**Finding the thickness of a film with (11-20) faces at which MgGeN2 (P3m1) reaches a given minimum direct gap**

Our task is to locate the thickness of a film with (11-20) faces that brings the minimum direct gap of MgGeN2 (P3m1) to 1.1 eV, within 0.1 eV, by means of PBEsol calculations in VASP 6.6.1. The admissible settings for a run are 6.4, 9.6, 12.8 and 16 Å. No other values can be treated.

At 9.6 Å, the initial run gives 0.8 eV. This value is too low. One run alone cannot show which way to go, so we next calculate at 12.8 Å, with the result 0.7 eV. Since the last step went the wrong way, we reverse direction and try 6.4 Å. This gives 1.1 eV. The result is within the tolerance, so the target of 1.1 eV is met and no further runs are needed.